The objective was a transverse speed of sound of 4.45 km/s, within 0.10 km/s, from one of 10 crystals that contain silicon. Candidates were calculated one after another in GPAW 26.7.0 with LDA.

The table below records the volume per atom of each candidate, as obtained in earlier calculations.

| candidate | structure | volume per atom (Å³) |
|---|---|---|
| TaBeSi | P6_3/mmc | 12.35 |
| Mg2SiGeO6 | R3 | 9.08 |
| VSiGe | I4mm | 13.13 |
| SnSiO4 | I4_1md | 9.74 |
| SiGe | NiAs type | 17.37 |
| SiSn3O8 | R-3 | 9.79 |
| SiC | zinc blende | 10.19 |
| Si3SnC4 | P-43m | 11.35 |
| NbSiC2 | P-4m2 | 11.97 |
| HfSiC2 | P3m1 | 12.72 |

The choice was guided by earlier results for crystals that contain silicon, among which a larger volume per atom mostly went with a lower transverse speed of sound. Run one was done for SiGe and gave 2.52 km/s. Since the value fell short of the target, VSiGe was chosen for its smaller volume per atom of 13.13 Å³. The result was 4.52 km/s. This crystal matched the requirement, and the search ended after two runs.